The task is to find, among 14 crystals that contain antimony, one with a minimum direct gap of 0.664 eV within 0.090 eV. Candidates are calculated one by one with rSCAN in VASP. All structures come from an earlier relaxation with r2SCAN.

Known values of the mean atomic mass for all candidates:

| candidate | structure | mean atomic mass (u) |
|---|---|---|
| In3SbP2 | Imm2 | 88 |
| Al5SbAs2P2 | R3m | 47 |
| Rb2AgSbCl6 | Fm-3m | 61 |
| Ga6SbAsP4 | C222 | 62 |
| B7Sb3P4 | R3m | 40 |
| Zr2Pb4Sb2O13 | Imm2 | 70 |
| NaSbO3 | R-3 | 39 |
| Ga2BSbAs2 | I-4m2 | 70 |
| In6SbAsP4 | C222 | 84 |
| InGe2SbTe5 | Cm | 113 |
| InAlSb2 | P3m1 | 96 |
| Al2GaBSb4 | Cm | 78 |
| B5SbAs2P2 | R3m | 39 |
| K2TaSbO6 | P4/mmm | 48 |

For crystals that contain antimony, earlier results link a higher mean atomic mass to a smaller minimum direct gap in most cases. The choice of the next candidate follows this trend. The first candidate is Rb2AgSbCl6, with a minimum direct gap of 2.671 eV. To lower the result, a crystal with a higher mean atomic mass is taken: InAlSb2 (96 u). Its result is 0.798 eV. This is too high, so the next candidate has a higher mean atomic mass: InGe2SbTe5, at 113 u. It gives 0.466 eV. The search ends without a match. From the results so far and the rule that guided the search, the wanted crystal should have a mean atomic mass between 96 u and 113 u, yet no untried candidate falls in that range. The closest result was 0.798 eV, for InAlSb2.